Which of 11 films that contain palladium has a maximum atomic spin moment of 0.68 μB, within 0.09 μB? To find out, I calculated the maximum atomic spin moment of the candidates one at a time with LDA in SIESTA 5.4.2. All structures had first been relaxed with PBEsol, and the calculations were made on those. For each candidate, the density of states near the Fermi level has been calculated previously and is given in the following table.

```
candidate	crystal structure	film	DOS within 0.2 eV of the Fermi level (states/eV per atom)
Co4NiPd2(100)	–	10 Å, Ni at the surface	1.196
Co4Pd2Ir(100)	–	10 Å, Ir at the surface	1.197
CoPd(100)	Pmmn	6.6 Å	1.197
NiPdPt(0001)	–	13 Å, Pd at the surface	1.723
Fe2PdPt(110)	Pmmm	6.5 Å	0.876
Fe3CoNiPd(010)	Amm2	7.3 Å	1.065
Co2PdPt(001)	–	9 Å, Pd at the surface	1.364
FeCo2Pd2(001)	C2/m	10.4 Å	1.013
Co4Pd3(100)	–	10 Å, Pd at the surface	1.098
Ni3Pd(100)	Pmmn	8.3 Å	1.984
MnFeNiPd(110)	Pmm2	8.5 Å	0.888
```

For films that contain palladium, earlier results indicate that the maximum atomic spin moment is mostly smaller where the density of states near the Fermi level is higher. The choice of candidates followed this.

The first candidate was CoPd(100), for which the maximum atomic spin moment came out as 2.05 μB. That is too high, so I took a crystal with a higher density of states near the Fermi level next: NiPdPt(0001), with a density of states near the Fermi level of 1.723 states/eV per atom. It gave 0.89 μB. This value is too high. A higher density of states near the Fermi level was called for, so I chose Ni3Pd(100), at 1.984 states/eV per atom, which gave 0.72 μB. The target is met by Ni3Pd(100), at 0.72 μB, after three runs in all.